The search covers 10 crystals that contain thallium, with a target shear modulus of 24.8 GPa and a tolerance of 0.8 GPa. The shear modulus of one candidate at a time is calculated with SevenNet-l3i5 in SevenNet.

The mean nearest-neighbour distance of each candidate is known from earlier calculations and is listed below.

\begin{tabular}{lrr}
\hline
candidate & structure & mean nearest-neighbour distance (Å) \\
\hline
TlFeCo2 & Heusler & 2.6188 \\
Na3Ga2Tl3N6 & P-6 & 2.0717 \\
Tl3BiSe3 & R3m & 2.9081 \\
AlTlSeS & R3m & 2.6796 \\
Sc3Tl & Cu3Au type & 3.1995 \\
TlBiSeO & P4/mmm & 2.7805 \\
LiTlAg2 & I4/mmm & 2.9917 \\
KTlI2 & P-3m1 & 3.5758 \\
InTlSeS & R3m & 2.8662 \\
KTlCl2 & P-3m1 & 3.2271 \\
\hline
\end{tabular}

Earlier results for crystals that contain thallium show that a larger mean nearest-neighbour distance mostly comes with a lower shear modulus. This trend guides the choice of candidates. For AlTlSeS, the first candidate, the shear modulus comes out as 20.8 GPa. Too low. Moving to a smaller mean nearest-neighbour distance, the next candidate is TlFeCo2 (2.6188 Å), with a result of 24.5 GPa. This crystal therefore meets the criterion, and the search stops after two runs.